A target mean nearest-neighbour distance of 2.5798 Å, with a tolerance of 0.0020 Å, is set for Nb4As3P (C2). The required biaxial strain in the (010) plane is located by calculations with PBEsol in GPAW. No settings other than -1.6, -0.8, 0, +0.8 and +1.6 % can be used for runs.

At 0 %, a value of 2.5651 Å is obtained in the first run. Because stretching a crystal usually moves its atoms apart, and the value so far is too low, the search was moved to +1.6 %. A value of 2.5796 Å was found. This lies within the tolerance of the target, and the search is stopped here.